Our question concerns BaTiO3 (P4mm): which pressure yields a lattice parameter c of 3.97 Å within 0.01 Å? We proceed by running PBEsol calculations in VASP. Since calculations could be done at 0, 2, 4 and 8 GPa only, the question must be answered among these values.

The search opens with a run at 0 GPa, which gives 4.04 Å. The value so far is too high. Since pressure usually shortens the lattice parameters, the next setting to try is 4 GPa, which gives 3.97 Å. Since this is within the tolerance of the target value, the search is complete after two runs.